# Matching a required band gap across crystals of three elements

Which of the 9 crystals of three elements has a band gap of 1.88 eV, within 0.04 eV? To answer this, candidates were calculated one after another with HSE03 in VASP 6.6.1. Structural relaxation had been performed separately, using rev-vdW-DF2, before the properties were calculated.

The following table gives the known mean atomic mass of each candidate.

| candidate | mean atomic mass (u) |
|---|---|
| TiWO5 (Pmc2_1) | 44.5 |
| ZnPTe3 (R-3) | 95.8 |
| Ge3SnS4 (Pm) | 58.1 |
| MgGeO2 (P4/nmm) | 32.2 |
| BaSn3O4 (Cm) | 69.7 |
| TiPbCl6 (R3) | 58.5 |
| Sc2Ge2Te5 (P-3m1) | 97.0 |
| Sc2Ge2S5 (P-3m1) | 43.9 |
| Ge2SeS (Pmn2_1) | 64.1 |

For crystals of three elements, previous calculations indicate that those with a higher mean atomic mass mostly have a smaller band gap, and the next candidate was chosen on this basis. The search started with Sc2Ge2Te5, yielding 0.90 eV. With the result below the target, the search moved to Ge2SeS, whose mean atomic mass is lower at 64.1 u, and obtained 1.21 eV. To raise the value, a candidate with a lower mean atomic mass was selected. Sc2Ge2S5, with 43.9 u, gave 1.24 eV. Since the value was too low, MgGeO2 was calculated next, its mean atomic mass of 32.2 u being lower. The result was 1.87 eV. This crystal thus satisfies the target of 1.88 eV and concludes the search.